The question was at which biaxial strain in the (100) plane the volume per atom of TaNbV2O8 (C2/m) reaches 10.45 Å³, to within 0.02 Å³. I've tried to answer it with LDA calculations in VASP 6.6.1. Bear in mind that the only settings available for runs are -3, -1.5, 0, +1.5 and +3 %.

A first calculation at 0 % came out at 10.56 Å³. So far the value had come out too high. As stretching a crystal usually gives it more volume, the sensible next step was −3 %, and that run gave 10.29 Å³. Fitting a straight line to the last two runs points to about −1.2 %. The run at −1.5 %, as close to that as the settings allow, gave 10.44 Å³. That falls within the tolerance, so no further runs were needed.